**Search over biaxial strain in the (10-10) plane for a target in-plane stress of ScAlO3 (R32)**

For ScAlO3 (R32), I searched for the biaxial strain in the (10-10) plane that brings the in-plane stress to 4.35 GPa ± 0.50 GPa. All runs used LDA in CP2K 2026.2. My runs are restricted to a fixed set of settings, namely -1.5, -0.75, +0.75 and +1.5 %.

I started at −1.5 % and obtained −5.83 GPa. So far the result is too low. It is known that more stretching needs more tensile stress. On that basis I continued with −0.75 %, which gave −2.88 GPa.

A straight line through the last two runs reaches the target at about +1.09 %. The nearest available setting is +0.75 %, which gave 2.84 GPa. That moved toward the target but fell short. Going further, to +1.5 %, gave 5.58 GPa. I found no setting that gives 4.35 GPa within the tolerance. The settings +0.75 % and +1.5 % are adjacent, and their results lie on either side of the target without reaching it. Of the two, +1.5 % comes closest with 5.58 GPa. Interpolating linearly, the target would be reached at about +1.16 %.